We look among 15 films with (110) faces that contain selenium for one whose electron affinity is 3.79 eV, to within 0.10 eV. Each candidate is calculated separately with PBE in the unnamed code.

For every candidate, the mean nearest-neighbour distance is available from earlier calculations. They are listed below.

\begin{tabular}{lrrr}
\hline
candidate & crystal structure & film & mean nearest-neighbour distance (Å) \\
\hline
Pb2SeS(110) & P4mm & 18.4 Å & 2.837 \\
Ga2Ag2SeS3(110) & – & 8 Å, Se at the surface & 2.370 \\
SnSeS(110) & Imma & 13.5 Å & 2.607 \\
Sb4Te3Se3(110) & C2/m & 14.0 Å & 2.753 \\
PbSe(110) & rock salt & 8.8 Å & 2.881 \\
Rb2Se(110) & antifluorite & 23.0 Å & 3.469 \\
NaLuSeS(110) & I4\_1md & 11.9 Å & 2.671 \\
ZnSe(110) & zinc blende & 10.1 Å & 2.439 \\
AlAgSe2(110) & I-42d & 8.5 Å & 2.434 \\
SnSe2(110) & I-42d & 17.8 Å & 2.537 \\
HgCdSe2(110) & Pmn2\_1 & 11.4 Å & 2.634 \\
Pb6Te2SeS3(110) & P2/m & 3.8 Å & 2.767 \\
HfPtSe2S2(110) & Imm2 & 15.8 Å & 2.468 \\
HgSe(110) & zinc blende & 8.9 Å & 2.626 \\
Sn4PbTe4Se(110) & I4mm & 9.6 Å & 2.981 \\
\hline
\end{tabular}

For films with (110) faces that contain selenium, earlier results point one way: a larger mean nearest-neighbour distance mostly comes with a smaller electron affinity. The choice of candidate follows this. We start with Rb2Se(110), which gives 1.84 eV. Too low, so we go to a smaller mean nearest-neighbour distance: PbSe(110) (2.881 Å), which gives 3.56 eV. Too low. So next a crystal with a smaller mean nearest-neighbour distance: Pb2SeS(110), whose mean nearest-neighbour distance is 2.837 Å. It gives 3.51 eV. That is further off, although the mean nearest-neighbour distance of Pb2SeS(110) pointed the other way. So the mean nearest-neighbour distance is only a guide. The search continues. Since that is too low, we pick a crystal with a smaller mean nearest-neighbour distance, namely Sb4Te3Se3(110) at 2.753 Å. It gives 4.34 eV. A straight line through the last two results puts the target at a mean nearest-neighbour distance of about 2.809 Å. Of the candidates left, Pb6Te2SeS3(110) comes nearest, at 2.767 Å, and gives 3.80 eV. That settles it. This crystal is the one looked for.